At which pressure does the mean nearest-neighbour distance of ScAlMgO4 (R3m) reach 1.902 Å, within 0.001 Å? Calculations with PBEsol in VASP answer this. The choice is limited to 0, 2, 4 and 8 GPa, since these are the only settings at which runs can be made.

At 0 GPa, the first run yields 1.929 Å. It is known that pressure usually brings the atoms closer together. As the value obtained so far is too high, the search moves to 2 GPa, and the result there is 1.922 Å. A linear estimate from the last two results places the target near 7.7 GPa, so the next run is at 8 GPa, the closest setting. It gives 1.902 Å. Since this falls within the tolerance, the search is complete after three runs.